Which of 9 crystals that contain zinc has a minimum direct gap of 2.1 eV, to within 0.1 eV? We calculate the minimum direct gap for one candidate at a time, using HSE06 in VASP. We start from structures that had already been relaxed with r2SCAN.

We begin with the mean atomic mass, already known for each candidate and collected in the table.

```json
[
  {"candidate": "ZnSiO3", "structure": "R3m", "mean atomic mass (u)": 28.29},
  {"candidate": "VZn2N3", "structure": "Cmc2_1", "mean atomic mass (u)": 37.29},
  {"candidate": "MgZn5Se6", "structure": "Pmm2", "mean atomic mass (u)": 68.75},
  {"candidate": "V2Zn2O7", "structure": "C2/m", "mean atomic mass (u)": 31.33},
  {"candidate": "Mg5ZnO6", "structure": "P4/mmm", "mean atomic mass (u)": 23.57},
  {"candidate": "Zn2CdHg3Se6", "structure": "P3m1", "mean atomic mass (u)": 109.90},
  {"candidate": "MgZn2CdTe4", "structure": "P-4m2", "mean atomic mass (u)": 97.23},
  {"candidate": "ZnMoN2", "structure": "P6_3/mmc", "mean atomic mass (u)": 47.34},
  {"candidate": "Zn2InCuS4", "structure": "I-42m", "mean atomic mass (u)": 54.67}
]
```

Earlier results for crystals that contain zinc show that mean atomic mass and minimum direct gap mostly move in opposite directions, so that a higher mean atomic mass tends to go with a smaller value of minimum direct gap. We use this to guide the choice among the candidates.

1. Beginning with VZn2N3, we find 2.5 eV.
2. This is too high, so we turn to a crystal with a higher mean atomic mass: ZnMoN2, whose mean atomic mass is 47.34 u. It gives 2.4 eV.
3. A straight line through the last two results puts the target at a mean atomic mass of about 77.49 u. Of the candidates left, MgZn5Se6 comes nearest with 68.75 u, and it gives 2.6 eV.
4. The step to MgZn5Se6 went against the rule of thumb and away from the target. The mean atomic mass alone does not settle the matter, so we go on. We are above the target and therefore move to a higher mean atomic mass. For MgZn2CdTe4, at 97.23 u, we find 2.1 eV.

This time we obtain 2.1 eV for MgZn2CdTe4, which meets the target after four runs.